## Finding the pressure that gives MgH2 (rutile) the wanted volume per atom

Question: at which pressure does MgH2 (rutile) reach a volume per atom of 9.292 Å³, to within 0.050 Å³? The answer comes from MACE-MPA-0+D3(BJ) calculations run in MACE 0.3.16. Runs exist for 0, 2.5, 5 and 7.5 GPa and for no other settings.

A first calculation at 0 GPa comes out at 9.703 Å³. The value so far is too high. Since pressure lowers the volume per atom, the next setting to try is 2.5 GPa, which gives 9.319 Å³. It is within the tolerance, so the search is done after two runs.